We search 12 crystals of space group Immm for a minimum direct gap of 2.60 eV, allowing 0.10 eV either way. One candidate at a time, the minimum direct gap is calculated with r2SCAN in VASP 6.6.1.

From earlier calculations, we already know the formation energy of each candidate. The table below lists these values.

```
candidate	formation energy (eV/atom)
Sr3As2	-1.25
SrMg2O3	-2.96
HfTi2SiO8	-3.31
Sc2Ga2InN5	-0.88
MgPb2TeSe2	-0.79
Hf2SeN2	-1.94
Sr3Cd2O5	-2.17
HfSi2GeO8	-2.75
Mg5Zn2S7	-1.39
Th2CeO6	-4.09
HfTi3O8	-3.48
Lu2TaN3O	-1.89
```

Earlier results for crystals of space group Immm show that those with a higher formation energy mostly have a smaller minimum direct gap. We use this to guide the choice among the candidates.

We begin with Sr3As2, which gives 0.51 eV.

The result is below the target. We therefore move to a lower formation energy and try HfTi2SiO8 (-3.31 eV/atom), which gives 2.31 eV.

A linear estimate from the last two results suggests a formation energy of roughly -3.64 eV/atom. HfTi3O8, with -3.48 eV/atom, is the nearest candidate left, and its result is 2.54 eV.

That makes this crystal the one we wanted, and the search is done.